### Finding the pressure that gives Na2LiSc3S6 (P2/m) the wanted lattice parameter b

For Na2LiSc3S6 (P2/m), the lattice parameter b should come to 3.539 Å, within 0.010 Å, and the task is to find the pressure that does this. Calculations are made with PBE in GPAW 26.7.0. The setup allows runs at 0, 5, 10 and 20 GPa, with no settings in between or beyond these.

The first run, at 0 GPa, gives 3.802 Å. The value so far is too high. Since pressure usually shortens the lattice parameters, the next run moves to 10 GPa, which gives 3.642 Å.

Linearly, the last two runs point to about 16.4 GPa. The run at 20 GPa, as close as the settings allow, gives 3.542 Å. This lies within the tolerance of the target, so the search ends here.